The task is to find which of 14 crystals that contain oxygen has a band gap of 4.3 eV, within 0.2 eV. The band gap is calculated for one candidate at a time, with mBEEF in VASP 6.6.1. A prior relaxation with HSE06 provided the structures for these calculations.

The mean atomic mass is known for all candidates. The table lists it.

| candidate | mean atomic mass (u) |
|---|---|
| La2MnCdO6 (R-3) | 54.1 |
| La2MnCdO6 (R3) | 54.1 |
| Sr3SiO (Pnma) | 61.4 |
| HfO2 (P2_1/c) | 70.2 |
| GaInAg2O4 (P2/c) | 58.0 |
| ZrO2 (Pca2_1) | 41.1 |
| YNbO4 (I4_1/a) | 41.0 |
| YCuO2 (R-3m) | 46.1 |
| GaInAg2O4 (P2/m) | 58.0 |
| TiO2 (Pnma) | 26.6 |
| Li2O (antifluorite) | 10.0 |
| GaAgO2 (R-3m) | 52.4 |
| Y2Cu3BiO6 (C2/m) | 56.1 |
| ScNbO4 (I4_1/a) | 33.6 |

The choice of candidates is guided by earlier results. For crystals that contain oxygen, those with a higher mean atomic mass mostly have a smaller band gap. The first candidate is La2MnCdO6 (R-3). Its band gap comes out as 2.7 eV. This is below the target. The next crystal is YNbO4, whose mean atomic mass of 41.0 u is lower. It gives 4.4 eV. The tolerance is met. The search ends after two runs.